### Finding the pressure that gives AlAuTeSe (Pmm2) its target density

We want the pressure at which the density of AlAuTeSe (Pmm2) comes to 8.679 g/cm³, give or take 0.060 g/cm³, and we are finding it with PBE+D3(BJ) in Quantum ESPRESSO 7.5. We can carry out the calculations at 0, 2, 4, 6 and 8 GPa, and at no other settings.

First up is the run at 0 GPa, which gives 7.544 g/cm³.
Our current value is too low, and pressure raises the density. That tells us which side to search, so the next setting was 4 GPa, giving 8.218 g/cm³.
The linear estimate from the two most recent runs is about 6.7 GPa, so we went to the nearest available setting, 6 GPa. That gives 8.463 g/cm³.
Drawing a straight line through the last two results puts the target near 7.8 GPa. We ran the closest available setting, 8 GPa, and got 8.680 g/cm³.
With that inside the tolerance, we can stop. The search used four runs altogether.